Exercise: which of 12 crystals that contain niobium has a density of 8.88 g/cm³, within 0.20 g/cm³? The density is calculated with LDA in VASP 6.6.1, one candidate at a time.

The mean atomic mass of each candidate is already known:

```json
[
  {"candidate": "TiNbO4", "structure": "P-4m2", "mean atomic mass (u)": 34},
  {"candidate": "Nb3AlNiMo3", "structure": "Pmm2", "mean atomic mass (u)": 82},
  {"candidate": "NbW5", "structure": "Cmmm", "mean atomic mass (u)": 169},
  {"candidate": "TiNbC2", "structure": "P4/mmm", "mean atomic mass (u)": 41},
  {"candidate": "HfNbMo2N4", "structure": "P3m1", "mean atomic mass (u)": 65},
  {"candidate": "Nb2GeC", "structure": "P3m1", "mean atomic mass (u)": 68},
  {"candidate": "CaNb2O6", "structure": "Pbcn", "mean atomic mass (u)": 36},
  {"candidate": "TiNb2", "structure": "CdI2 type", "mean atomic mass (u)": 78},
  {"candidate": "Hf2NbWO8", "structure": "Pm", "mean atomic mass (u)": 63},
  {"candidate": "Nb6CN2", "structure": "P312", "mean atomic mass (u)": 66},
  {"candidate": "TaNbV2Se8", "structure": "C2/m", "mean atomic mass (u)": 84},
  {"candidate": "Ti2NbAl10W3", "structure": "P4mm", "mean atomic mass (u)": 63}
]
```

Use the trend found earlier for crystals that contain niobium: a higher mean atomic mass mostly means a higher density.

Candidate 1 is TiNbC2, which gives 6.62 g/cm³. To bring the value up, we choose a higher mean atomic mass. HfNbMo2N4 has 65 u and gives 10.54 g/cm³. This is too high, so a crystal with a lower mean atomic mass comes next: Hf2NbWO8, with a mean atomic mass of 63 u. It gives 9.00 g/cm³. This is the crystal sought, found after three runs.